## Finding the share of Cd replaced by Mg at which CdPbO2 (P4mm) reaches a target lattice parameter c

The task is to find the share of Cd replaced by Mg at which CdPbO2 (P4mm) has a lattice parameter c of 11.8540 Å, to within 0.0600 Å. Calculations with r2SCAN+rVV10, performed in the unnamed plane-wave code, provide the answer. Only the settings 0, 33.3, 50 and 83.3 % can be used in the calculations.

The first run, at 33.3 %, gives 12.4161 Å. The result exceeds the target. With only one run, the direction is not yet known, so 50 % is tried next, giving 12.6714 Å. The last step went in the wrong direction, so the next run is made on the other side, at 0 %. It gives 11.8713 Å. This result lies within the tolerance of the target, and the search ends here.

The runs described in this section are listed below in chronological order.

```
share replaced (%)    c (Å)
33.3                12.4161
50                  12.6714
0                   11.8713
```